The question is which of 9 crystals that contain cobalt has a transverse speed of sound of 1.080 km/s. A tolerance of 0.060 km/s is allowed. Each candidate is calculated one at a time with SevenNet-0 in SevenNet.

The table below lists the known mean atomic mass of each candidate.

| candidate | mean atomic mass (u) |
|---|---|
| MnCoB (Cm) | 41.56 |
| CoAuSn8 (C222) | 120.56 |
| MgCoTe4 (P2_1/c) | 98.94 |
| GaFeCo2 (Heusler) | 60.86 |
| FeCo3Ni3 (R3m) | 58.39 |
| MgCoO3 (R-3) | 26.25 |
| CoNiAsP (P-3m1) | 55.88 |
| CoCu6Ag (P4/mmm) | 68.51 |
| Mg4Zn2CoNiF16 (P-1) | 27.07 |

Earlier results for crystals that contain cobalt show a pattern. Those with a higher mean atomic mass mostly have a lower transverse speed of sound. This guides the choice. The first candidate is GaFeCo2. Its transverse speed of sound comes out as 2.542 km/s. This is too high. So a crystal with a higher mean atomic mass comes next. That is CoAuSn8, with a mean atomic mass of 120.56 u. It gives 1.072 km/s. This matches the target of 1.080 km/s. The crystal sought is found after two runs.